## Search over biaxial strain in the (0001) plane for a target mean nearest-neighbour distance in Hf3V2N5 (R-3m)

Using VASP 6.6.1 with PBEsol, we locate the biaxial strain in the (0001) plane at which Hf3V2N5 (R-3m) reaches a mean nearest-neighbour distance of 2.178 Å to within 0.001 Å. The available settings are limited to 0, +1, +2 and +3 %.

A first run at 0 % gives a value of 2.151 Å.

We know that stretching a crystal usually moves its atoms apart. As the present value is too low, the search continues with +1 % and obtains 2.160 Å.

The last two runs define a straight line that meets the target at about +3.0 %. We therefore calculate at +3 %, the nearest option, which gives 2.178 Å.

The result meets the target of 2.178 Å within the tolerance, so the search stops after three runs.